# Matching a required minimum optical phonon frequency within crystals that contain nitrogen

The search covers 15 crystals that contain nitrogen. Minimum optical phonon frequency is calculated successively with PBEsol in SIESTA 5.4.2 until a value within 6.00 cm⁻¹ of 234.90 cm⁻¹ is found. The table lists the bulk modulus of every candidate, taken from earlier calculations.

```
candidate  structure  bulk modulus (GPa)
HfTiN2        P4/mmm              290.26
YScInN3         I4mm              173.93
HfNbCN         P-6m2              234.46
Al2PN            R3m              105.85
BaNa2IN       P4/mmm               31.15
Li4IN           R-3m               37.94
Al2PN          P-4m2              118.83
MgZnNF         P-6m2              122.79
TiMoN2         P-3m1              340.80
Sc2AlInN4       C2/m              204.32
Y3Sc2N5         R-3m              181.48
ZrHfN2        P4/mmm              280.18
BiCN2F          Cmcm               73.41
GaInAsN         Pmm2               87.21
BaNa2NCl      P4/mmm               32.15
```

The choice of the next candidate follows a trend seen in earlier results for crystals that contain nitrogen: a higher bulk modulus mostly comes with a higher minimum optical phonon frequency. BaNa2IN is calculated first. Result: 50.87 cm⁻¹. This is too low, so a crystal with a higher bulk modulus is next: TiMoN2, with 340.80 GPa. It gives 232.21 cm⁻¹. Search complete: this crystal meets 234.90 cm⁻¹.